Ba3PbO (Pm-3m): finding the biaxial strain in the (001) plane that gives a chosen mean nearest-neighbour distance

Goal: find the biaxial strain in the (001) plane at which Ba3PbO (Pm-3m) has a mean nearest-neighbour distance of 2.95 Å (±0.01 Å). All runs used PBEsol in Quantum ESPRESSO. Runs are only available at -2.4, -1.6, -0.8 and 0 %.

I started at −2.4 % and got 2.89 Å. Stretching a crystal usually moves its atoms apart. With the current value too low, that points to −1.6 %, and the run there gives 2.91 Å. A straight line through the last two runs reaches the target at about 0.00 %. The nearest available setting is 0 %, which gives 2.94 Å. That is within the tolerance, so the search stops here.